# A target formation energy among crystals that contain lead

The question here is which of 14 crystals that contain lead has a formation energy of -2.809 eV/atom, within 0.100 eV/atom. The formation energy is calculated with PBE in VASP, one candidate at a time.

The table below gives the mean atomic mass of every candidate, which is known beforehand.

\begin{tabular}{lr}
\hline
candidate & mean atomic mass (u) \\
\hline
SnPbBiAs (R3m) & 152 \\
CdRh2Pb3 (Fmm2) & 157 \\
BaPb3S2O10 (Cm) & 61 \\
NbPb2SbO6 (Amm2) & 73 \\
CaHfTiPbO6 (P-42c) & 57 \\
La2ZrPbO6 (R-3) & 67 \\
SnPb4Te3SeS (Imm2) & 144 \\
SnPbPCl (P2/m) & 98 \\
K2CdPbSbP (Pc) & 92 \\
TiSnPb2O6 (Pmm2) & 68 \\
Pb2TeSe (Pm) & 155 \\
Na2PbO2 (C2/c) & 57 \\
PtMoPb2F12 (C2/m) & 58 \\
Li4CdPdPb2 (R3m) & 83 \\
\hline
\end{tabular}

Earlier results for crystals that contain lead show that those with a higher mean atomic mass mostly have a higher formation energy. This guides the choice of the next candidate.

The first candidate is SnPbPCl, whose formation energy comes out at -0.410 eV/atom. The value is too high, which points to a lower mean atomic mass. The next choice, CaHfTiPbO6 at 57 u, yields -2.827 eV/atom. That matches the target of -2.809 eV/atom, so this crystal is the one sought.